The question is which of 13 crystals that contain tantalum has a Fermi velocity of 4.27 ×10⁵ m/s, to within 0.10 ×10⁵ m/s. The Fermi velocity is calculated for one candidate at a time with revPBE in SIESTA 5.4.2. The crystal structures had been relaxed beforehand with PBEsol.

Each candidate's mean atomic mass is already on hand and is given in the table below.

| candidate | structure | mean atomic mass (u) |
|---|---|---|
| TaVSi2 | R-3m | 72.0 |
| ZrTaSi2 | R-3m | 82.1 |
| TaVCN | P4/mmm | 64.5 |
| TaNbP2 | P-6m2 | 84.0 |
| TiTaSi2 | R-3m | 71.2 |
| TaNi3 | I4/mmm | 89.3 |
| TaAg3 | Cu3Au type | 126.1 |
| TaCo3 | Cu3Au type | 89.4 |
| TaFeRu2 | Heusler | 109.7 |
| TiTaGe2 | Cmmm | 93.5 |
| HfTaSi2 | R-3m | 103.9 |
| Ta2AsP | P-6m2 | 116.9 |
| TaW3 | Cu3Au type | 183.1 |

Among crystals that contain tantalum, a higher mean atomic mass has mostly gone with a lower Fermi velocity in earlier results. The search uses this as a guide.

1. A first run on TaFeRu2 returns a Fermi velocity of 3.66 ×10⁵ m/s.
2. Below target, hence a candidate with a lower mean atomic mass: TaCo3, with 89.4 u, giving 2.60 ×10⁵ m/s.
3. TaCo3 does not follow the rule of thumb: its result is further from the target. Mean atomic mass alone is not enough to guide the choice, and we go on. Since that is too low, TiTaSi2 is run next for its lower mean atomic mass (71.2 u). It gives 4.69 ×10⁵ m/s.
4. A straight line through the last two results puts the target at a mean atomic mass of about 74.9 u. Of those left, TaVSi2 (72.0 u) is nearest, and it gives 4.32 ×10⁵ m/s.

This is the crystal we were looking for, so the search stops here.